Which of 15 crystals of four elements reaches an effective electron mass of 0.28 mₑ, within 0.02 mₑ? Each candidate is calculated in turn with WC in SIESTA. For each candidate the band gap is known from earlier calculations and appears in the following table.

```
candidate    structure  band gap (eV)
CsPbBr2Cl       P4/mmm            1.5
Na2YTe2F          Cmmm            0.8
Ca2Zn2S3O         Pmm2            1.6
Ga3CuP2Se2       P-4m2            0.4
Ca2TiPbO6        Fm-3m            1.9
KNaNb2O6            R3            1.9
Ba2SrCaO8         Immm            2.6
Mg2Zn2Te3Se       Pmm2            1.4
Sr2TiPbO6        Fm-3m            1.6
K2Li2TeS          Imma            2.7
Be2HgTe2Se       I-4m2            0.8
Al2SiGeO7           Cm            3.4
Sr3HfTi2O9       P-3m1            2.2
CaMgAsI           Pmm2            1.1
Mg3CdSe2S2          Pm            2.0
```

Since earlier results for crystals of four elements mostly pair a larger band gap with a larger effective electron mass, the search is steered accordingly. Starting with Ga3CuP2Se2, the result is 0.07 mₑ. The result is too low, which points to a larger band gap. The next candidate is therefore Mg2Zn2Te3Se, with a band gap of 1.4 eV, and it gives 0.13 mₑ. This result is too low, so a crystal with a larger band gap is taken next: Mg3CdSe2S2, with a band gap of 2.0 eV. It gives 0.19 mₑ. A straight line through the last two results puts the target at a band gap of about 2.9 eV. Of the crystals left, K2Li2TeS comes nearest, at 2.7 eV, and gives 0.28 mₑ. The result meets the target of 0.28 mₑ within the tolerance, so this is the crystal sought.